Which of 10 crystals of three elements has an effective electron mass of 0.533 mₑ, to within 0.020 mₑ? We calculate the effective electron mass for one candidate at a time, using GLLB-SC in GPAW. Before these calculations, the crystal structures were relaxed with a different method, LDA. Before we begin, it helps to look at the minimum direct gap of each candidate, known from earlier calculations.

| candidate | structure | minimum direct gap (eV) |
|---|---|---|
| Cs2ZrF6 | P-3m1 | 11.28 |
| ZrSi5N8 | I-4 | 5.76 |
| KMgSb | P4/nmm | 2.84 |
| SrTiO3 | P4mm | 4.31 |
| LiBeAs | P4/nmm | 2.22 |
| GaPO4 | P3_121 | 8.29 |
| TaSbO5 | Pm | 4.28 |
| Si2CO6 | C2 | 10.49 |
| Y3In5N8 | Cmm2 | 2.16 |
| Sr2CaF6 | P-3m1 | 13.19 |

Among crystals of three elements, a larger minimum direct gap has mostly gone with a larger effective electron mass in earlier results, and this helps us decide what to try next.

1. Our first calculation is for Cs2ZrF6, and it gives 3.094 mₑ.
2. Too high. Following the rule of thumb, we move to a smaller minimum direct gap and try Y3In5N8 (2.16 eV), which gives 0.207 mₑ.
3. Fitting a straight line to the last two results, we expect the target near a minimum direct gap of 3.19 eV. We try KMgSb, the nearest remaining candidate at 2.84 eV, and get 0.311 mₑ.
4. If we draw a straight line through the last two results, the target falls at a minimum direct gap of roughly 4.29 eV. The closest remaining candidate is TaSbO5 (4.28 eV), which gives 0.530 mₑ.

This is close enough, so this crystal is our answer after four runs.